Target: a density of 5.726 g/cm³ for Sc5In2N7 (C2/m), within 0.009 g/cm³. The biaxial strain in the (001) plane is varied, and each run is calculated with r2SCAN in VASP 6.6.1. Calculations are available only at -2.25, -1.5, -0.75 and 0 %.

The run at 0 % comes first and gives 5.542 g/cm³. Because stretching a crystal usually lowers its density, a value that is too low points to the next setting, −1.5 %. It gives 5.665 g/cm³. A straight line through the two latest results meets the target near −2.24 %, so −2.25 % is run next. It gives 5.726 g/cm³. This is within tolerance of the target, 5.726 g/cm³, and the search ends after three runs.

The runs described above are collected below in the order performed.

| strain (%) | density (g/cm³) |
|---|---|
| 0 | 5.542 |
| −1.5 | 5.665 |
| −2.25 | 5.726 |